Target: a mean nearest-neighbour distance of 2.4289 Å for W2MoSe2S4 (single layer), within 0.0100 Å. The share of S replaced by Te is varied in PET-MAD-S 1.6+D3(BJ) runs with UPET. The only available settings are 0, 25, 50, 75 and 100 %.

The first run, at 100 %, gives 2.6336 Å. Because the first run already sits at the end of the available range and its result is too high, the search continues on the one remaining side with 50 %, which yields 2.4950 Å. The linear estimate from the last two runs is about 26 %, so the next run is at 25 %, the nearest setting: 2.4589 Å. A straight line through the last two runs reaches the target at about 4 %. The nearest available setting, 0 %, gives 2.4282 Å. The target, 2.4289 Å, is reached within tolerance, so the search ends here after four runs.